**Finding the biaxial strain in its plane that gives InClO (single layer) a chosen film height**

The task is to find the biaxial strain in its plane at which InClO (single layer) has a film height of 5.64 Å, to within 0.01 Å. The calculations use optB88-vdW in SIESTA 5.4.2. Only the following settings are available for runs: -1.2, 0, +1.2 and +2.4 %.

We begin at 0 % and obtain 5.75 Å.

The first value lies above the target. To learn which way to move, we add a run at +1.2 %, giving 5.69 Å.

From a straight line through the last two points we estimate +2.2 %. The closest setting available is +2.4 %, giving 5.64 Å.

We have reached the target of 5.64 Å within the tolerance, which ends the search.